## Search over biaxial strain in the (0001) plane for a chosen volume per atom of InGaZnO4 (R3m)

r2SCAN calculations in VASP are used to find the biaxial strain in the (0001) plane at which InGaZnO4 (R3m) has a volume per atom of 11.59 Å³, to within 0.02 Å³. Runs are limited to -3, -2, -1 and 0 %.

The first run, at -2 %, gives 11.47 Å³. So far the result is too low. Because stretching a crystal usually gives it more volume, the search moves to 0 %. The result there is 11.72 Å³. The last two points put the target near -1.0 % on a straight line. Run at -1 %, the nearest available, gives 11.60 Å³. This meets the target within the tolerance, and no further runs are needed.